Among 8 crystals of space group R3 that contain silicon, we look for one with a transverse speed of sound of 1.3 km/s within 0.1 km/s. The transverse speed of sound is calculated for one candidate at a time with MACE-MPA-0 in MACE 0.3.16. We list the mean nearest-neighbour distance of the candidates in the table below. The values are taken from earlier calculations.

| candidate | mean nearest-neighbour distance (Å) |
|---|---|
| Si3Ge3N8 | 1.778 |
| Zn4SiGe3O12 | 1.895 |
| Ru4Si3Pb | 2.455 |
| FeNi3Si4 | 2.325 |
| Pd3PtSi4 | 2.490 |
| Ru4Si3Ge | 2.419 |
| Al2SiSnO6 | 1.894 |
| Ru4Si3Sn | 2.446 |

Earlier results for crystals of space group R3 that contain silicon show that those with a larger mean nearest-neighbour distance mostly have a lower transverse speed of sound. This guides the choice among the candidates. For Ru4Si3Pb, the first candidate, the transverse speed of sound is 2.8 km/s. The result is above the target. A larger mean nearest-neighbour distance is chosen next: Pd3PtSi4, with 2.490 Å, which gives 1.3 km/s. This value is within the tolerance. The search ends with this crystal, after two runs.